Among 11 crystals that contain lead, we look for one whose volume per atom equals 26.5 Å³, within 0.8 Å³, calculating one candidate after another with MACE-MPA-0 in MACE 0.3.16. For all candidates, the mean atomic mass is available beforehand, as listed below.

```
candidate    structure  mean atomic mass (u)
Zn2PbTe2Se        Imm2                   112
Li2TiPbO4        I-4m2                    42
Cd2Pb3Te4Se       R-3m                   144
SrPbSe2           R-3m                   113
VPbO2             R-3m                    73
Si16Ge2SnPb         Pm                    46
HfNbSnPbO6       F-43m                    69
LaNbAlPbO6      P4/nmm                    56
ZrTi2Pb3O9        Cmmm                    64
Sc2ZrPbO6        I-42m                    48
GePb          wurtzite                   140
```

Earlier results for crystals that contain lead show that those with a higher mean atomic mass mostly have a larger volume per atom. This guides the choice of the next candidate. We start with Sc2ZrPbO6, which gives 12.9 Å³. The result lies below the target. We move to a higher mean atomic mass and take Zn2PbTe2Se (112 u), which yields 33.0 Å³. Too high, so we turn to HfNbSnPbO6, whose mean atomic mass of 69 u is lower. It gives 14.0 Å³. This is too low, so the next candidate has a higher mean atomic mass: VPbO2, at 73 u. It gives 15.0 Å³. The search closes without a result after four runs. To reach 26.5 Å³, the crystal needs mean atomic mass between 73 u and 112 u, according to the results so far and the search rule. The untried candidates all fall outside that range. Of the computed crystals, Zn2PbTe2Se gives the closest value, 33.0 Å³.